### Search across crystals that contain aluminium for a given mean nearest-neighbour distance

Target: a mean nearest-neighbour distance of 2.585 Å, within 0.040 Å, among 12 crystals that contain aluminium. Candidates are calculated sequentially with PET-OMat-S in UPET.

The mean atomic mass of each candidate is already known and is listed below.

```
candidate    structure  mean atomic mass (u)
AlIn3N4           C2/m                  53.4
Hf2NbAlO8          I-4                  50.4
Mg2NbAlO6           R3                  26.4
LaLuAl2O6       P4/mmm                  46.4
Al2Ga3InAs6         Pm                  69.0
Al5B2N7            R3m                  18.2
Al5CoAg2         P-3m1                  51.2
ScAlCdCu         F-43m                  62.0
TaNbAl2N4O2         P1                  41.6
ScAlBN3          P-3m1                  20.8
Al5Co3Ir2        P-6m2                  69.6
AlNi              Amm2                  42.8
```

In earlier results for crystals that contain aluminium, crystals whose mean atomic mass is higher mostly have a mean nearest-neighbour distance that is larger as well. This trend steers the search.

1. We begin with Al5B2N7, which gives 1.754 Å.
2. As the value falls short of the target, a crystal with a higher mean atomic mass is chosen next. This is AlIn3N4, at 53.4 u, and the result is 2.171 Å.
3. The last result is short of the target, so the search moves to Al5Co3Ir2, which has a higher mean atomic mass (69.6 u). It returns 2.578 Å.

The search stops at Al5Co3Ir2, which gives 2.578 Å and so meets the target of 2.585 Å after three runs.